Candidates from 9 crystals of space group P4/mmm that contain tin are calculated one by one with PBEsol in GPAW 26.7.0 until one has a bulk modulus of 60.4 GPa within 0.7 GPa.

The volume per atom of each candidate, known from earlier calculations, is listed below.

```
candidate   volume per atom (Å³)
Mg4SiSn                   23.179
Sn4Te3Se                  29.782
InAuSn2                   23.486
GeSnTe2                   28.300
KLaSn2O6                  13.316
GeSnS2                    21.356
Cs2SnPbI6                 47.294
GeSnSe2                   23.949
SnPb3Te3Se                31.381
```

Previous results for crystals of space group P4/mmm that contain tin link a larger volume per atom mostly to a lower bulk modulus, and the choice is based on this.

1. We start with GeSnS2, whose bulk modulus comes out as 65.0 GPa.
2. Being too high, the result calls for a larger volume per atom. InAuSn2, with 23.486 Å³, gives 60.4 GPa.

The search therefore ends here, with this crystal as the one sought.